To find the pressure at which the mean nearest-neighbour distance of NbCl4 (C2/m) comes to 2.3696 Å (within 0.0005 Å), I did a series of PBE+D3(BJ) calculations with GPAW 26.7.0. The setup allows runs at 0, 0.5, 1 and 2 GPa, but not at any other setting.

At 0 GPa, the first result was 2.3748 Å.

With the current value too high, and given that pressure usually brings the atoms closer together, the sensible next step was 1 GPa. It produced 2.3695 Å.

With that, the target of 2.3696 Å is met within the tolerance, and the search is done.